The aim is to find, among 14 crystals of two elements, one with a c-axis phonon-limited resistivity at 300 K of 160.6 μΩ cm, within 1.0 μΩ cm. Candidates are calculated one by one with r2SCAN in the unnamed plane-wave code. The table lists the Drude plasma energy for each candidate, taken from earlier calculations.

| candidate | structure | Drude plasma energy (eV) |
|---|---|---|
| ZrS | NiAs type | 3.712 |
| Ni3Sn | I4/mmm | 5.161 |
| WSi | WC type | 3.900 |
| TiCu2 | P6/mmm | 5.203 |
| NbNi3 | I4/mmm | 4.255 |
| Y2C | R-3m | 2.294 |
| RhIr | R-3m | 9.873 |
| Pt3Re | I4/mmm | 5.962 |
| SrSi2 | CdI2 type | 2.932 |
| Pt2Ge | I4/mmm | 7.126 |
| V2Sn | I4/mmm | 3.887 |
| TiAl3 | I4/mmm | 4.382 |
| Au3Pt | P-6m2 | 7.404 |
| Ag3Pd | I4/mmm | 7.443 |

Among crystals of two elements, earlier results link a higher Drude plasma energy to a lower c-axis phonon-limited resistivity at 300 K in most cases. The search uses this.

For Au3Pt, the first candidate, the c-axis phonon-limited resistivity at 300 K comes out as 5.7 μΩ cm. This is too low, so the next candidate has a lower Drude plasma energy: Y2C, at 2.294 eV. It gives 161.0 μΩ cm. With this result, the crystal sought is found after two runs.